Using VASP with PBEsol, runs at several values of the pressure are made until the lattice parameter a of K2TeCl6 (Fm-3m) is within 0.040 Å of 10.008 Å. Runs are available only at the following settings: 0, 1, 2 and 4 GPa.

The first calculation is done at 1 GPa and comes out at 9.889 Å. The value so far is too low. Since pressure usually shortens the lattice parameters, the next setting to try is 0 GPa, and it gives 10.079 Å. Here the search runs out of settings. The result for 0 GPa and the result for 1 GPa sit on either side of 10.008 Å, but neither is within the tolerance. Of the two, 0 GPa comes closest with 10.079 Å. Joining the two results with a straight line reaches 10.008 Å near 0.4 GPa.